Screening crystals with the zinc-blende structure by Debye temperature

The target is a Debye temperature of 1966 K, with a tolerance of 40 K, among 12 crystals with the zinc-blende structure. Each candidate is calculated separately with r2SCAN+rVV10 in VASP.

Here is the mean nearest-neighbour distance of each candidate, taken from earlier calculations:

```
candidate  mean nearest-neighbour distance (Å)
ScN                                      2.111
SnC                                      2.182
GaSb                                     2.646
InP                                      2.548
InBi                                     2.914
GaN                                      1.947
AlSb                                     2.671
GeC                                      1.985
BN                                       1.563
InAs                                     2.635
InSb                                     2.826
BP                                       1.960
```

The choice follows a trend seen in earlier results for crystals with the zinc-blende structure: those with a larger mean nearest-neighbour distance mostly have a lower Debye temperature.

I started with GeC and got a Debye temperature of 747 K.

Since the value falls short, a candidate with a smaller mean nearest-neighbour distance comes next. That is BN (1.563 Å), which gives 1939 K.

That result is within the tolerance of the target, so this is the crystal the search was after.